Which strain along [100] under uniaxial stress puts the band gap of Si3GeO8 (P2/m) at 3.374 eV, within 0.010 eV? Calculations with PBE in PySCF settle it. Runs are only available at -3.6, -2.4, -1.2 and 0 %.

First run at -1.2 %, result 3.301 eV. Too low. With one point the direction is unclear, so a second run at -3.6 % gives 3.461 eV. The last two runs, joined by a straight line, put the target near -2.3 %. The closest available, -2.4 %, gives 3.374 eV. This is within the tolerance, and the search is done.